**A crystal with a target maximum zone-centre phonon frequency without LO shift among crystals of three elements**

The question is which of 11 crystals of three elements has a maximum zone-centre phonon frequency without LO shift of 662 cm⁻¹, within 20 cm⁻¹. The maximum zone-centre phonon frequency without LO shift is calculated with PET-OMAD-S in UPET, one candidate at a time.

Below is the mean nearest-neighbour distance of each candidate, taken from earlier calculations.

\begin{tabular}{lr}
\hline
candidate & mean nearest-neighbour distance (Å) \\
\hline
Si5SnN8 (I-4) & 1.7577 \\
GaPt6Bi (P4/mmm) & 2.7552 \\
ScInO3 (R3c) & 2.0717 \\
SrRu2As2 (I4/mmm) & 2.5964 \\
Pt3WSi4 (Pm) & 2.4547 \\
TaW2C (R-3m) & 2.3154 \\
TiTaC (P3m1) & 2.1323 \\
Si2Ge3Pb (Cm) & 2.4446 \\
GaIn2As3 (Imm2) & 2.5168 \\
Ti3NbGe4 (Pmmm) & 2.5998 \\
HfTaSi2 (Cmmm) & 2.6086 \\
\hline
\end{tabular}

In earlier results for crystals of three elements, the maximum zone-centre phonon frequency without LO shift was mostly lower where the mean nearest-neighbour distance was larger. I took this as the guide for the search.

The first candidate is GaPt6Bi, with a maximum zone-centre phonon frequency without LO shift of 183 cm⁻¹. Too low. I moved to a smaller mean nearest-neighbour distance with TiTaC (2.1323 Å), which gives 649 cm⁻¹. This crystal is the one being sought, so the search ends after two runs.